This memo sets out a search among 11 crystals of space group P-3m1 for a mean nearest-neighbour distance of 2.12 Å within 0.04 Å, calculating one candidate at a time with PET-OMAD-S in UPET 0.3.1. The following table gives the known mean atomic mass for every candidate.

| candidate | mean atomic mass (u) |
|---|---|
| Li2TaO2 | 45.4 |
| SrCu2As2 | 72.9 |
| SrHg2As2 | 127.7 |
| Sc3Ge2Cl | 52.6 |
| PdPtTe2 | 139.2 |
| Ti2TaC2N | 52.5 |
| SnSiO4 | 35.1 |
| MgCu2N2 | 35.9 |
| Nb4CS2N | 57.7 |
| Ti2Nb4C3 | 55.9 |
| In3Te2S | 105.3 |

Among crystals of space group P-3m1, a higher mean atomic mass has generally gone with a larger mean nearest-neighbour distance in earlier results, and the search is steered accordingly.

The first candidate is Li2TaO2, with a mean nearest-neighbour distance of 1.90 Å.

Next comes Nb4CS2N, chosen for its higher mean atomic mass of 57.7 u because the last result was too low, and it yields 2.28 Å.

The last two results, joined by a straight line, point to a mean atomic mass of about 52.5 u. Ti2TaC2N, with 52.5 u, is the closest remaining candidate and gives 2.14 Å.

This crystal fits the target, and the search stops here.